**Finding a suitable ionisation energy among films that contain calcium**

We ask which of 10 films that contain calcium has an ionisation energy of 4.20 eV, within 0.20 eV. The ionisation energy is calculated with HSE06@PBE in GPAW, one candidate at a time. The geometries were taken from an earlier relaxation with PBEsol.

Each candidate's band gap is known from earlier calculations. These values are shown below.

\begin{tabular}{lrrr}
\hline
candidate & crystal structure & film & band gap (eV) \\
\hline
CaCl2(311) & fluorite & 10.0 Å & 6.6 \\
CaMgC2N4(010) & C2/m & 8.6 Å & 4.1 \\
BaCaS2(11-20) & R-3m & 6.3 Å & 2.5 \\
Ca2BrN(11-20) & R-3m & 5.5 Å & 1.5 \\
Ba2CaB2O6(100) & C2/m & 12.6 Å & 4.5 \\
CaCd2Sb2(10-11) & P-3m1 & 14.2 Å & 1.0 \\
CaMgO2(10-10) & R-3m & 5.5 Å & 3.7 \\
CaLiP(10-10) & P-62m & 12.0 Å & 1.6 \\
Ca2IN(11-20) & R-3m & 7.5 Å & 2.3 \\
CaSO4(110) & F-43m & 12.0 Å & 6.6 \\
\hline
\end{tabular}

Earlier results for films that contain calcium show that those with a larger band gap mostly have a higher ionisation energy. This trend guides the choice among the candidates.

Starting with CaMgC2N4(010), we obtain an ionisation energy of 5.43 eV. As the value is too high, the next candidate should have a smaller band gap. For BaCaS2(11-20), with 2.5 eV, the calculation gives 4.35 eV. The search thus ends with this crystal, which matches the target of 4.20 eV within the tolerance. In total it took two runs.